Among 14 crystals that contain zirconium, we look for a shear modulus of 56.2 GPa. Anything within 5.0 GPa will do. The shear modulus comes from PBEsol calculations in the unnamed plane-wave code, done for one candidate after another.

We already know the volume per atom of every candidate from earlier calculations. Here they are.

\begin{tabular}{lrr}
\hline
candidate & structure & volume per atom (Å³) \\
\hline
Zr2RuB & P6\_3/mmc & 15.957 \\
Zr3Mo2 & R-3m & 18.969 \\
ZrNbCN & I4\_1md & 11.481 \\
ZrHfCu & I4mm & 18.393 \\
ZrSi2GeO8 & Pm & 9.417 \\
ZrPd7As2 & I4/mmm & 16.123 \\
Zr4CN3 & I4/mmm & 12.033 \\
ZrTaNbSi6 & P2 & 14.906 \\
Zr2TaGe6 & C222 & 16.950 \\
ZrAl2PbO6 & P4/mmm & 10.132 \\
Ba3ZrNb2O9 & P-3m1 & 13.862 \\
ZrAlC2 & R-3m & 11.301 \\
Zr3Al3Cu2Rh & P-62m & 16.465 \\
ZrTiC2 & I4\_1/amd & 11.382 \\
\hline
\end{tabular}

Among crystals that contain zirconium, a larger volume per atom mostly goes with a lower shear modulus. This guides our choice.

Our first calculation is for Zr4CN3. It gives 171.5 GPa.

Since the value exceeds the target, the next candidate should have a larger volume per atom. This is Zr3Mo2, at 18.969 Å³, which yields 50.1 GPa.

A linear estimate from the last two results points to a volume per atom near 18.620 Å³. The closest remaining candidate is ZrHfCu, with 18.393 Å³. Its result is 55.0 GPa.

That is our crystal. In total we made three runs.